Calculations with PBEsol in VASP 6.6.1 are used to find the biaxial strain in the (10-10) plane at which the density of Mg6SeS5 (P3m1) equals 2.35 g/cm³ within 0.01 g/cm³. Only the settings -2, -1, 0, +1 and +2 % are available for calculation, and no values in between can be run.

The search begins at 0 %, with a result of 2.31 g/cm³. It is known that stretching a crystal usually lowers its density. Because the current value is too low, the next run used −1 % and obtained 2.33 g/cm³.

A linear estimate puts the target at roughly −2.0 %, so the next run is at −2 %, the closest setting. It gives 2.35 g/cm³. That result is within the tolerance, and the search stops after three runs.